## Finding the biaxial strain in the (110) plane at which SrRu2PbO6 (I-42m) attains a chosen maximum atomic spin moment

The aim here is to find at which biaxial strain in the (110) plane the maximum atomic spin moment of SrRu2PbO6 (I-42m) comes to 0.748 μB, within 0.004 μB. I answer this with PBEsol calculations in Quantum ESPRESSO 7.5. Calculations can be carried out only at the following settings: -1, -0.5, 0, +0.5 and +1 %.

My first run used 0 % and gave a value of 0.817 μB. The result is too high, but one point cannot show the direction of change, so I added a run at +1 %. This gave 0.833 μB.

This step went the wrong way, so the next run used -0.5 %, on the opposite side. It gave 0.788 μB. Since the change was in the right direction but too small, I pushed further, to -1 %, and found 0.749 μB. The result agrees with the target within the tolerance, and the search was complete after four runs.